## The volume per atom of AlBN2 (R3m) as a function of strain along [0001] under uniaxial stress: search for the target value

At which strain along [0001] under uniaxial stress does the volume per atom of AlBN2 (R3m) come to 8.152 Å³, within 0.004 Å³? This is answered by PET-MAD-S 1.6+D3(BJ) calculations carried out in UPET. Calculations can be carried out only at -0.5, 0, +0.5 and +1 %.

A first run is made at -0.5 %, giving 8.072 Å³. It is known that stretching a crystal usually gives it more volume. With the current value too low, +0.5 % was therefore chosen next, and 8.127 Å³ was obtained. A linear estimate from the last two runs puts the target near +0.95 %. At +1 %, the closest setting available, 8.154 Å³ is obtained. The result at +1 %, 8.154 Å³, meets the target of 8.152 Å³. Three runs were needed in total.